This section looks for a crystal among 13 crystals that contain cadmium whose elastic constant C33 is 77 GPa, within 4 GPa. Candidates are calculated one after another with MACE-MPA-0 in MACE 0.3.16. Each candidate's mean nearest-neighbour distance comes from earlier calculations and is shown in the following table.

```
candidate           mean nearest-neighbour distance (Å)
Zn4CdAu2Pt (R-3m)                                  2.67
HfCdSb2 (P3m1)                                     2.86
Cd5Se4O (I4/mmm)                                   2.59
SrCaCd2O4 (P4/mmm)                                 2.30
CdGeP2 (I-42d)                                     2.42
CdGeN2 (R3m)                                       1.95
CaZn5CdCo5 (P3m1)                                  2.55
Mg3CdO4 (P3m1)                                     2.01
MgCd4S5 (R3m)                                      2.54
Cd5HgTe6 (P3m1)                                    2.88
Mg3Cd2Te2Se3 (R3m)                                 2.69
Mg2CdAs2 (P-4m2)                                   2.74
Cd7Sn (P4/mmm)                                     3.18
```

The choice of candidates follows a pattern seen in earlier results for crystals that contain cadmium: a larger mean nearest-neighbour distance mostly comes with a lower elastic constant C33.

1. A first calculation for SrCaCd2O4 yields an elastic constant C33 of 120 GPa.
2. With the result too high, MgCd4S5 follows, having a larger mean nearest-neighbour distance of 2.54 Å. It gives 85 GPa.
3. A straight line through the last two results puts the target at a mean nearest-neighbour distance of about 2.59 Å. Of the remaining candidates, Cd5Se4O comes nearest (2.59 Å), and it gives 78 GPa.

Here the search is complete. This is the crystal that matches 77 GPa.